The aim was a mean nearest-neighbour distance of 2.439 Å for VSi2 (Fddd), within 0.001 Å, by adjusting the biaxial strain in the (100) plane. All runs were PBEsol calculations in the unnamed plane-wave code. Bear in mind that the only settings available for runs are -1.5, -1, -0.5 and 0 %.

Starting at 0 %, I obtained 2.454 Å. So far the value had come out too high. As stretching a crystal usually moves its atoms apart, the sensible next step was -0.5 %, and that run gave 2.446 Å. A linear estimate from the last two points puts the target at roughly -0.94 %, so the next run was at -1 %, the closest available setting, giving 2.438 Å. That falls within the tolerance, so no further runs were needed.